**Cu2O (Pn-3m): adjusting pressure to reach a given band gap**

I ask at which pressure the band gap of Cu2O (Pn-3m) reaches 0.63 eV, within 0.01 eV, and answer it with TPSS calculations in Quantum ESPRESSO. Before these calculations I relaxed the crystal structures with a different method, r2SCAN. Only the settings 0, 2, 4 and 6 GPa are open to calculation.

Beginning with 0 GPa, I get 0.54 eV. The first run used a setting at one end of the available range, and its result was too low. Only the settings on one side of it are left, so I run 2 GPa next. It gives 0.57 eV.

On a straight line through the last two runs the target lies at about 6.0 GPa, so I go to 6 GPa, the nearest setting on offer. It gives 0.63 eV. This result lies close enough to 0.63 eV, and the search ends after three runs.